# Searching crystals that contain osmium for a given formation energy

The aim is to find, among 12 crystals that contain osmium, a crystal whose formation energy is -0.492 eV/atom, to within 0.050 eV/atom. Candidates are calculated one after the other using PBE in CP2K. The mean nearest-neighbour distance of each candidate comes from earlier calculations and is collected in the following table.

```
candidate          mean nearest-neighbour distance (Å)
TaAlOs2 (Heusler)                                2.686
LiMgOs2O6 (R32)                                  1.958
LuSc3Os8 (P3m1)                                  2.710
OsWP4 (Cm)                                       2.270
Al4RuOs (C2/m)                                   2.609
Sr2OsH6 (Fm-3m)                                  1.951
CaOsSO2 (P4/mmm)                                 2.224
CrOsW2O12 (Imm2)                                 1.801
OsB2 (Pmmn)                                      1.935
LuYMgOs (F-43m)                                  3.035
LuOs2 (P6_3/mmc)                                 2.748
CaOsSe3 (I4/mcm)                                 2.651
```

As a guide, earlier results show that crystals that contain osmium with a larger mean nearest-neighbour distance mostly have a higher formation energy.

First up is LiMgOs2O6, with a result of -1.446 eV/atom. That is below the target. Next comes LuSc3Os8, with a larger mean nearest-neighbour distance of 2.710 Å, and it gives -0.360 eV/atom. A straight line through the last two results puts the target at a mean nearest-neighbour distance of about 2.619 Å. Of the candidates left, Al4RuOs comes nearest, at 2.609 Å, and gives -0.603 eV/atom. A linear estimate based on the last two results gives a mean nearest-neighbour distance of about 2.655 Å. Since CaOsSe3 is nearest among those left, at 2.651 Å, it is calculated next and gives -0.483 eV/atom. So this is the crystal in question, and the search stops after four runs.